Among 11 crystals that contain nickel, one with a minimum optical phonon frequency of 96 cm⁻¹ is wanted. Results within 4 cm⁻¹ count as a match. The minimum optical phonon frequency comes from MACE-MPA-0 calculations in MACE, done for one candidate after another. The table below lists the volume per atom of each candidate. These values come from earlier calculations.

\begin{tabular}{lr}
\hline
candidate & volume per atom (Å³) \\
\hline
Ni3Ag3Sn2 (R3m) & 16.1 \\
MnCo2Ni2Pt3 (P4mm) & 13.1 \\
NiRu2SiGe2 (P3m1) & 13.2 \\
FeNi2Ir (Heusler) & 12.5 \\
LaZnNiSi (Cmmm) & 19.1 \\
Mn2Ni3Rh3 (P-4m2) & 12.9 \\
Co2Ni3O5 (R-3m) & 9.9 \\
CoNiSn2 (Pnnm) & 17.4 \\
Fe3Ni5Pt4 (Pmmm) & 13.0 \\
Co2NiPt (R3m) & 12.5 \\
NiPd5SiGe2 (Pm) & 14.9 \\
\hline
\end{tabular}

Earlier results for crystals that contain nickel show a trend. Those with a larger volume per atom mostly have a lower minimum optical phonon frequency. We use this to guide the choice.

The first candidate is NiRu2SiGe2. Its minimum optical phonon frequency comes out as 69 cm⁻¹. This result is too low. So the next candidate should have a smaller volume per atom. I chose Co2Ni3O5, with a volume per atom of 9.9 Å³. It gives 97 cm⁻¹. The target of 96 cm⁻¹ is met within the tolerance. The search over crystals took two runs.